This record follows a search for the biaxial strain in the (001) plane that brings the density of Zn3CdTe3S (Pm) to 5.189 g/cm³, within 0.009 g/cm³. All runs used PET-OMat-S in UPET. Keep in mind that runs exist for -1, 0, +1 and +2 % only.

We start at 0 %, which gives 5.254 g/cm³.

The value so far is too high. Since stretching a crystal usually lowers its density, the next run moves to +2 %, which gives 5.136 g/cm³.

A straight line through the last two runs reaches the target at about +1.1 %. The nearest setting available is +1 %, which gives 5.194 g/cm³.

Since this is within the tolerance, the search is complete.